We seek the biaxial strain in the (001) plane at which AlCo (CsCl type) attains a Fermi velocity of 3.064 ×10⁵ m/s to within 0.010 ×10⁵ m/s, determining it through PBE calculations in GPAW 26.7.0. The geometries entering these calculations stem from an earlier relaxation with PBEsol. Calculations are available only at -1.6, -0.8, 0, +0.8 and +1.6 %, so the answer has to be drawn from these settings.

A calculation at 0 % provides the starting value of 3.202 ×10⁵ m/s. The result exceeds the target, but one run alone does not reveal which way to move, so a further calculation at −1.6 % follows and gives 3.271 ×10⁵ m/s.

The last step went the wrong way, so the next run is made on the other side, at +0.8 %, giving 3.148 ×10⁵ m/s. A straight line through the last two runs reaches the target at about +2.44 %, and the nearest available setting, +1.6 %, gives 3.068 ×10⁵ m/s. As this result falls within the tolerance around the target of 3.064 ×10⁵ m/s, the search stopped at this point.